### Search among crystals that contain selenium for a set effective electron mass

Search among 8 crystals that contain selenium for an effective electron mass of 0.584 mₑ, tolerance 0.020 mₑ. Method: PBE in SIESTA, one candidate per run. The input structures had already been relaxed using rev-vdW-DF2. Band gap for each candidate, known from earlier calculations:

```
candidate          band gap (eV)
Ge2SeS (P2_1/m)              0.9
WMoTe3Se (Pmm2)              0.7
W2Te3Se (Pmm2)               0.7
Sn4SeS3 (Pm)                 0.7
Mo2Te3Se (Pmm2)              0.7
CrAgP2Se6 (C2)               0.5
W3MoTe6Se2 (Pmm2)            0.7
WMo3Te6Se2 (Pmm2)            0.7
```

For crystals that contain selenium, earlier results show a trend: those with a larger band gap mostly have a smaller effective electron mass. The search uses this.

Ge2SeS is calculated first and gives 0.245 mₑ. The result is below target. We move to a smaller band gap and pick WMoTe3Se (0.7 eV). Result: 0.585 mₑ. The target was 0.584 mₑ. This crystal meets it, so the search stops.